Candidates: 14 sheets that contain selenium. Wanted: an electron affinity of 3.91 eV, tolerance 0.06 eV. The electron affinity is computed candidate by candidate with PBE+D3(BJ) in the unnamed plane-wave code. The following table gives the band gap of each candidate. All values come from earlier calculations.

```
candidate                    form  band gap (eV)
BiSb3Te4Se2          single layer          0.719
PtSe2                    2 layers          0.237
As2Se3                   4 layers          0.633
ZrTiSnSe6            single layer          0.208
Nb2SeS3Br4               3 layers          1.167
GaSe         parallel, Se over Se          1.668
MgSbSe3                  3 layers          0.934
TiSn3SeS7                2 layers          0.521
WSe2                     2 layers          1.273
ZrHf2Se6                 3 layers          0.304
Sb4Se3S3                 2 layers          0.332
HfSn2SeS5            single layer          0.583
Ga3SeS2                  2 layers          1.774
AgBiP2Se6                4 layers          1.275
```

Guide for this search: among sheets that contain selenium, those with a larger band gap mostly have a smaller electron affinity. This comes from earlier results.

The search starts with BiSb3Te4Se2, which gives 4.27 eV.

The result is above the target. MgSbSe3 has a larger band gap (0.934 eV) and is tried next. It gives 4.95 eV.

The rule of thumb fails for MgSbSe3. Other factors besides the band gap matter. The search continues. Since the value lies above the target, Ga3SeS2 is chosen for its larger band gap of 1.774 eV. It yields 3.94 eV.

This is the crystal the search was for. The search ends.